Zr2Hf2CN2 (R3m): choosing the biaxial strain in the (0001) plane to reach a given density

At what biaxial strain in the (0001) plane does the density of Zr2Hf2CN2 (R3m) come to 10.274 g/cm³, within 0.020 g/cm³? Calculations with PBEsol in VASP provide the answer. I could run the calculations only at the following settings: -0.75, 0, +0.75 and +1.5 %.

My first calculation was made at 0 % and gave 10.157 g/cm³. It is known that stretching a crystal usually lowers its density. Because the current value was too low, this pointed to −0.75 % as the next setting, and the run there gave 10.263 g/cm³. The run at −0.75 % gave 10.263 g/cm³, which meets the target of 10.274 g/cm³.